Target density of SiSn (rock salt) and the share of Sn replaced by Ge that yields it

The aim is to find the share of Sn replaced by Ge that brings the density of SiSn (rock salt) to 4.907 g/cm³, within 0.040 g/cm³. We answer this with r2SCAN in the unnamed code. The available settings are limited to 0, 25, 50, 75 and 100 %.

We start at 25 % and obtain 5.311 g/cm³. This is too high, and a single run does not show which way to go, so we add a run at 0 %. It gives 5.507 g/cm³. From a straight line through the two most recent runs, the target lies at roughly 77 %. At 75 %, the closest available setting, we find 4.935 g/cm³. With 4.935 g/cm³ at 75 %, the target of 4.907 g/cm³ is met.

The next table records the complete sequence of runs described in this section, in the order in which we made them.

```json
[
  {"share replaced (%)": 25, "density (g/cm³)": 5.311},
  {"share replaced (%)": 0, "density (g/cm³)": 5.507},
  {"share replaced (%)": 75, "density (g/cm³)": 4.935}
]
```